Target: a mean nearest-neighbour distance of 2.2163 Å for HfTaMoC3 (P-3m1), with a tolerance of 0.0006 Å. We vary the strain along [11-20] under uniaxial stress and calculate each case with PET-MAD-S 1.6 in UPET 0.3.1. The settings we can actually compute are -2.25, -1.5, -0.75 and 0 %, and no others.

At 0 % the result is 2.2255 Å. So far the result is too high. The physics helps here: stretching a crystal usually moves its atoms apart. Following that, we run −0.75 % and obtain 2.2209 Å.

A linear estimate through the last two runs points to about −1.50 %. We run the nearest setting, −1.5 %, and obtain 2.2167 Å. That is within the tolerance, so the search stops here.